The aim is to find the biaxial strain in the (001) plane that brings the band gap of W3MoO12 (P4) to 0.40 eV, to within 0.04 eV. Calculations use PBEsol in VASP 6.6.1. Any run has to use one of -2, -1, 0, +1 and +2 %.

At 0 %, the first result is 0.66 eV. The value is above the target. With only one point, the direction is unclear, so we try +1 % and get 0.43 eV. This lies within the tolerance of the target, so the search ends after two runs.